For InB2N3 (single layer), which strain along the line at right angles to a shortest lattice vector under uniaxial stress brings the electron affinity to 1.809 eV, within 0.004 eV? Each trial is an LAK calculation in VASP. The crystal structures were relaxed beforehand with LDA, a different method from the one used here. The available settings are 0, +0.75, +1.5 and +3 %. There are no runs at any other setting.

We start at 0 %. That gives 1.768 eV. Too low at an extreme setting means the search can only move one way. The next run uses +0.75 % and returns 1.788 eV. A straight line through the last two runs reaches the target at about +1.54 %. The nearest available setting is +1.5 %, which gives 1.810 eV. That meets the target of 1.809 eV within the tolerance, which ends the search.